# The density of Al7InN8 (P3m1) as a function of biaxial strain in the (10-10) plane

For Al7InN8 (P3m1), the biaxial strain in the (10-10) plane is sought at which the density equals 3.936 g/cm³ within a tolerance of 0.010 g/cm³. The density is calculated with PBEsol using VASP 6.6.1. Calculations are available only at -2, -1, 0, +1 and +2 %.

Initially, a run is made at 0 %. It returns 3.907 g/cm³. Stretching a crystal usually lowers its density, as is known. As the value so far is too low, the search continues with -1 %, which produces 3.959 g/cm³. The target of 3.936 g/cm³ lies between the results for -1 % and 0 %, which are neighbouring settings, but neither result is within the tolerance. The closer of the two is -1 %, with 3.959 g/cm³. Linear interpolation between the two results reaches the target at about -0.6 %.